Determination of the biaxial strain in the (100) plane that sets the Fermi velocity of MnFeNi2 (Pmmm)

Target: a Fermi velocity of 2.994 ×10⁵ m/s for MnFeNi2 (Pmmm), within 0.020 ×10⁵ m/s. Variable: biaxial strain in the (100) plane. Method: PBE in VASP. For this search, runs are limited to -2, -1, 0, +1 and +2 %.

Run 1 is made at 0 %. Result: 3.067 ×10⁵ m/s. The value is too high. With a single run the direction is unknown, so a second run follows at −2 %, giving 2.853 ×10⁵ m/s. A straight line through the two latest results gives about −0.7 %. The nearest setting that can be used is −1 %. It gives 2.982 ×10⁵ m/s. That lies within the tolerance, so no further run is needed. Total: three runs.